Finding a crystal with a given formation energy among crystals of three elements

This study searches among 12 crystals of three elements for one with a formation energy of -0.71 eV/atom, to within 0.10 eV/atom, calculating candidates one by one with optB88-vdW in SIESTA.

The mean atomic mass is already known for each candidate and is listed in the following table.

| candidate | structure | mean atomic mass (u) |
|---|---|---|
| Zn4SbAs | P4mm | 76 |
| TaCrS4 | P-6m2 | 60 |
| LaVO4 | I4_1/amd | 42 |
| ZrTi3O8 | C2/m | 30 |
| Cd3SnO | Pm-3m | 94 |
| CaMgSn2 | P4/mmm | 75 |
| ZrTi4N5 | I4/m | 35 |
| Al4Ni3Rh | P4/mmm | 48 |
| Na6ZnSb2 | C2/m | 50 |
| V6NiCu | Pm-3 | 53 |
| PtReTe4 | P2/m | 149 |
| SiPbN2 | P3m1 | 66 |

Earlier results for crystals of three elements show that those with a higher mean atomic mass mostly have a higher formation energy. This trend guides the choice of the next candidate.

1. The search starts with ZrTi3O8. Its calculated formation energy is -3.50 eV/atom.
2. To raise the value toward the target, we move to a higher mean atomic mass with Zn4SbAs, whose mean atomic mass is 76 u. Its result is 0.16 eV/atom.
3. A straight line through the last two results puts the target at a mean atomic mass of about 65 u. Of the candidates left, SiPbN2 (66 u) comes nearest, and it gave -0.28 eV/atom.
4. Joining the last two results with a straight line points to a mean atomic mass of about 56 u. Among those still untried, V6NiCu (53 u) is nearest, and its result is -0.06 eV/atom.
5. The result for V6NiCu went in the opposite direction to what the rule of thumb suggests, so the mean atomic mass is not the whole story. We go on with the search. To bring the value down toward the target, we move to a lower mean atomic mass with ZrTi4N5, whose mean atomic mass is 35 u. Its result is -2.15 eV/atom.
6. A straight line through the last two results puts the target at a mean atomic mass of about 47 u. Of the crystals left, Al4Ni3Rh comes nearest (48 u), and it gives -0.76 eV/atom.

Its result matches the target of -0.71 eV/atom within the tolerance, so the search stops after six runs with this crystal.